The target is a volume per atom of 18.31 Å³ for Mo2SeS3 (P3m1), with a tolerance of 0.03 Å³, and the setting to be varied is the strain along [0001] under uniaxial stress. The calculations are done with PET-MAD-S 1.6+D3(BJ) in UPET 0.3.1. Only the settings -3, -2, -1 and 0 % are available for the runs.

Starting at 0 %, the calculation returns 18.46 Å³.

Stretching a crystal usually gives it more volume, as is known from physics. With the current value too high, this fixes the side on which the next setting lies, and -1 % was therefore run. Its result was 18.29 Å³.

This result lies close enough to the target, so no further runs are needed.

A closer estimate follows from interpolating between the runs, which gives about -0.88 % for exactly 18.31 Å³.